## Selecting from point defects in crystals that contain arsenic by change in volume per atom

The question here is which of 13 point defects in crystals that contain arsenic has a change in volume per atom of 1.512 %, within 0.200 %. The change in volume per atom is calculated one candidate at a time with PET-OMat-S in UPET. The following table lists the distance to the site's neighbours of each candidate, taken from earlier calculations.

\begin{tabular}{lrrr}
\hline
candidate & crystal structure & defect & mean distance to neighbours (Å) \\
\hline
In2AsP & P3m1 & Cd-doped, cell of 36 atoms & 2.625 \\
Al4In2As5P & P3m1 & Be-doped, cell of 36 atoms & 2.625 \\
Ga7Sb6As & R3m & S-doped, cell of 42 atoms & 2.560 \\
Al2GaAsP2 & I-4m2 & 25\% Pb & 2.735 \\
Al2In3AsP4 & Cm & Zn-doped, cell of 30 atoms & 2.428 \\
Ga4AsN3 & P-43m & Al-doped, cell of 32 atoms & 2.052 \\
Li2MnCoAs2 & P-4m2 & Ga-doped, cell of 24 atoms & 2.720 \\
Li2Mg3As2Se & P4/mmm & 16.7\% Sb & 2.864 \\
Ga2In2AsN3 & R3m & Mg-doped, cell of 32 atoms & 2.126 \\
Ga2In2As3P & R3m & Sn-doped, cell of 32 atoms & 2.617 \\
GaIn5As4P2 & Pm & Pb-doped, cell of 24 atoms & 2.745 \\
Al6As5P & P3m1 & Be-doped, cell of 36 atoms & 2.296 \\
GaInSbAs & P3m1 & Se-doped, cell of 36 atoms & 2.722 \\
\hline
\end{tabular}

Since earlier results for point defects in crystals that contain arsenic show that a larger distance to the site's neighbours mostly goes with a larger change in volume per atom, the distance to the site's neighbours serves as a guide in this search.

1. Starting with Al-doped Ga4AsN3, we obtain a change in volume per atom of −0.490 %.
2. The result lies below the target. We therefore move to a larger distance to the site's neighbours and calculate Be-doped Al6As5P (2.296 Å), which yields −1.387 %.
3. Against expectation, the result for Be-doped Al6As5P is further off. The distance to the site's neighbours is only a rough guide, and the search proceeds. To bring the value up, we go to a larger distance to the site's neighbours. The candidate S-doped Ga7Sb6As, at 2.560 Å, gives −0.841 %.
4. This is too low, so a crystal with a larger distance to the site's neighbours is next: Pb-doped GaIn5As4P2, whose distance to the site's neighbours is 2.745 Å. It gives 1.514 %.

Since this is within the tolerance of the target, no further crystals need to be examined.